Finding the share of Si replaced by In that gives Ni3PdSi4 (Pm) a chosen lattice parameter c

Our target is a lattice parameter c of 5.88 Å for Ni3PdSi4 (Pm), with a tolerance of 0.01 Å. The setting we vary is the share of Si replaced by In, and each run uses MACE-MPA-0 in MACE. Only the settings 0, 6.25, 12.5 and 25 % can be used for runs.

At 12.5 %, the first calculation gives 6.02 Å. The value is too high. With only one run we cannot tell the direction, so we try 0 % next and get 5.89 Å. With that, the target is reached within the tolerance and the workflow stops.